The task is to find which of 15 crystals that contain phosphorus has a longitudinal speed of sound of 7.012 km/s, within 0.200 km/s. The longitudinal speed of sound is computed with PET-MAD-S 1.6 in UPET, one candidate at a time. The mean atomic mass is already known for every candidate and is listed below.

<table>
<tr><th>candidate</th><th>mean atomic mass (u)</th></tr>
<tr><td>Al5GaSbAs3P2 (Cm)</td><td>51</td></tr>
<tr><td>Al3GaPN3 (P1)</td><td>28</td></tr>
<tr><td>Al3GaB2P6 (Cm)</td><td>30</td></tr>
<tr><td>AlGaTlP3 (Imm2)</td><td>66</td></tr>
<tr><td>In4AsPN2 (P-42m)</td><td>74</td></tr>
<tr><td>Al4AsP3 (R3m)</td><td>34</td></tr>
<tr><td>In2AsP (P2_1/m)</td><td>84</td></tr>
<tr><td>GaBP2 (P-4m2)</td><td>36</td></tr>
<tr><td>InBAsP (P-4m2)</td><td>58</td></tr>
<tr><td>GaIn4Sb3P2 (Cm)</td><td>96</td></tr>
<tr><td>In5SbAsP3 (R3m)</td><td>86</td></tr>
<tr><td>Al3AsPN (Imm2)</td><td>33</td></tr>
<tr><td>Al4AsP3 (P-4m2)</td><td>34</td></tr>
<tr><td>InBP2 (P-4m2)</td><td>47</td></tr>
<tr><td>La4SbP3 (Pm-3m)</td><td>96</td></tr>
</table>

Among crystals that contain phosphorus, a higher mean atomic mass has mostly gone with a lower longitudinal speed of sound in earlier results, and this guides which candidate to try next.

First up is InBAsP, with a calculated longitudinal speed of sound of 5.547 km/s. The result falls short, so we pick Al4AsP3 (P-4m2), with a lower mean atomic mass of 34 u. Its result is 7.111 km/s. Al4AsP3 (P-4m2), at 7.111 km/s, is close enough to 7.012 km/s, and the search ends.